## Search among crystals of space group P-4m2 for a target effective electron mass

Which of 15 crystals of space group P-4m2 has an effective electron mass of 0.265 mₑ, within 0.050 mₑ? The effective electron mass is calculated with LDA in VASP, one candidate at a time. Earlier calculations give the band gap of each candidate, listed below.

| candidate | band gap (eV) |
|---|---|
| SiPbS4 | 0.45 |
| InAlSb2 | 0.55 |
| In6AsP5 | 0.40 |
| B2PN | 0.35 |
| AlInAs2 | 0.69 |
| ZrGeO4 | 1.12 |
| Hf4TiSi2SnO16 | 3.76 |
| AlBN2 | 2.97 |
| SiGeS4 | 1.21 |
| Hf3SnO8 | 2.71 |
| Hf3TiO8 | 2.29 |
| AlB3N4 | 3.16 |
| ZrHfO4 | 4.15 |
| ZrHf4TiSi2O16 | 4.04 |
| AlBP2 | 0.49 |

In earlier results for crystals of space group P-4m2, those whose band gap is larger mostly have a larger effective electron mass. The selection follows this rule, restricted to crystals of space group P-4m2.

1. A first calculation for AlBP2 yields 0.431 mₑ.
2. Too high: the search moves to a smaller band gap, choosing B2PN (0.35 eV). The result is 0.232 mₑ.

The result for B2PN, 0.232 mₑ, meets the target.